### Search among crystals of two elements by density

Calculations with r2SCAN+rVV10 in VASP are made, candidate by candidate, to find which of 13 crystals of two elements reaches a density of 3.3 g/cm³ within 0.5 g/cm³. Each candidate is listed below with its known mean atomic mass.

| candidate | structure | mean atomic mass (u) |
|---|---|---|
| BSe | R-3m | 45 |
| Tl2O | R-3m | 142 |
| RuW | P4/mmm | 142 |
| PbTe | zinc blende | 167 |
| NbW | Cmmm | 138 |
| TiNb | P-6m2 | 70 |
| IrPb | NiAs type | 200 |
| Na2Te | antifluorite | 58 |
| PdRh | P4/mmm | 105 |
| InAs | P4/nmm | 95 |
| PbS | P6_3/mmc | 120 |
| MoH6 | Im-3m | 15 |
| ZrO2 | Pca2_1 | 41 |

The choice is guided by earlier results for crystals of two elements, in which a higher mean atomic mass mostly came with a higher density.

Calculation of the first candidate, NbW, yields 13.8 g/cm³. With the result too high, MoH6 is calculated next, as its mean atomic mass of 15 u is lower. The value obtained is 3.6 g/cm³. This result is close enough to 3.3 g/cm³, and the crystal is taken as the one sought. In total, two runs were made.